In this exercise I search 14 crystals that contain tin for a minimum direct gap of 3.033 eV, within 0.060 eV, calculating one candidate at a time with rSCAN in VASP.

From earlier calculations I already know the formation energy of every candidate:

```
candidate   structure  formation energy (eV/atom)
Ba2TiSnO6       Fm-3m                       -2.99
La2SnPbO6         R-3                       -2.65
Zr2GeSnO8        Cmm2                       -2.76
TiSnPb2O6        I4mm                       -2.13
TiSnO4           Pnc2                       -2.62
Nb2SnPb3O9         Pm                       -2.09
SnO2             Pbca                       -1.91
SnSiO4           P2_1                       -2.24
KAlSnO4          P31c                       -2.34
Sr2TiSnO6       Fm-3m                       -3.01
Ba2TiSnO6        P4mm                       -2.99
Hf2SnPb3O9       Amm2                       -2.46
ZrSnPb2O6       Fm-3m                       -2.18
SnS2            Fd-3m                       -0.49
```

To pick candidates, I rely on what earlier results show for crystals that contain tin: those with a higher formation energy mostly have a smaller minimum direct gap.

The first candidate is KAlSnO4, and its minimum direct gap comes out as 3.336 eV. Too high. The next candidate should have a higher formation energy, so I pick Nb2SnPb3O9 (-2.09 eV/atom), which gives 2.418 eV. The last two results, joined by a straight line, point to a formation energy of about -2.26 eV/atom. I pick SnSiO4, the nearest remaining candidate with -2.24 eV/atom, which gives 3.827 eV. I need a lower value, so I go to a crystal with a higher formation energy. For TiSnPb2O6, with -2.13 eV/atom, I get 3.078 eV. So this crystal is the one I wanted, and I stop here.